Using PBEsol in VASP, we go through 11 boron-doped crystals one at a time, looking for a maximum gap near the Fermi level of 3.677 eV within 0.100 eV.

We start from known values. Earlier calculations give the following distances to the site's neighbours:

| candidate | crystal structure | defect | mean distance to neighbours (Å) |
|---|---|---|---|
| Si3N4 | P6_3/m | B-doped, cell of 28 atoms | 1.606 |
| ZnCdTe2 | P3m1 | B-doped, +1.5% biaxial strain in the (0001) plane, cell of 36 atoms | 2.392 |
| Si9Ge | I-4 | B-doped, cell of 30 atoms | 2.053 |
| ZrSiO4 | F-43m | B-doped, cell of 24 atoms | 1.462 |
| Ti2Pt2SiGe | R3m | B-doped, cell of 24 atoms | 2.487 |
| Si5GeC6 | P3m1 | B-doped, cell of 48 atoms | 1.952 |
| LuNbSi2O8 | I-4m2 | B-doped, cell of 36 atoms | 1.506 |
| ZnAlGaS4 | I-4 | B-doped, cell of 35 atoms | 1.960 |
| ScZnInO4 | R3m | B-doped, cell of 28 atoms | 1.506 |
| BeTeO4 | I-4 | B-doped, cell of 30 atoms | 1.479 |
| Si5Ge3 | R3m | B-doped, cell of 32 atoms | 2.098 |

Earlier results give a guide for boron-doped crystals: when the distance to the site's neighbours is larger, the maximum gap near the Fermi level is mostly smaller.

Starting with B-doped Si9Ge, we get 0.346 eV. Below the target, so we choose B-doped ZrSiO4, whose distance to the site's neighbours of 1.462 Å is smaller, and obtain 4.660 eV. A linear estimate from the last two results points to a distance to the site's neighbours of roughly 1.597 Å. The closest remaining candidate is B-doped Si3N4, at 1.606 Å, which gives 4.080 eV. That is too high, so next we take a crystal with a larger distance to the site's neighbours: B-doped Si5GeC6, whose distance to the site's neighbours is 1.952 Å. It gives 1.250 eV. Let's close this search. Our rule and the runs so far tell us the right crystal should sit between 1.606 Å and 1.952 Å in distance to the site's neighbours. There is no remaining candidate in that interval. Of everything we computed, B-doped Si3N4 came closest, with 4.080 eV.